At which share of N replaced by P does the density of states near the Fermi level of GaN (rock salt) come to 0.369 states/eV per atom? The answer is found by calculations with r2SCAN+SOC in the unnamed plane-wave code. A deviation of up to 0.009 states/eV per atom is accepted. Calculations are restricted to the settings 25, 50, 75 and 100 %.

The search starts at 75 %. The result is 0.425 states/eV per atom. This value is too high. A single run does not show which direction lowers it. A second run is therefore made at 100 %. It gives 0.448 states/eV per atom. Fitting a straight line to the last two runs gives an estimate of 14 %. The run is made at 25 %, the nearest available setting. The result is 0.276 states/eV per atom.

The target lies between the results at 25 % and 75 %. The next run is at 50 %, between these two settings. It gives 0.365 states/eV per atom. The result matches the target of 0.369 states/eV per atom within the tolerance. No further runs are needed. From the runs, the setting for exactly 0.369 states/eV per atom is estimated at about 51.7 % by interpolation.

The table that follows gives all runs in the sequence in which they were carried out.

```
share replaced (%)	DOS within 0.4 eV of the Fermi level (states/eV per atom)
75	0.425
100	0.448
25	0.276
50	0.365
```